Target for MgZn4SeS4 (R3m): band gap of 1.416 eV, tolerance 0.009 eV. The setting varied is biaxial strain in the (10-10) plane. Calculations use PBEsol in VASP 6.6.1. Runs are possible only at -0.75, 0, +0.75 and +1.5 %.

The starting run, at 0 %, yields 1.597 eV. Above target. One run does not show which way to go, so +1.5 % is tried next: 1.412 eV. That meets the target of 1.416 eV within tolerance. Search closed after two runs.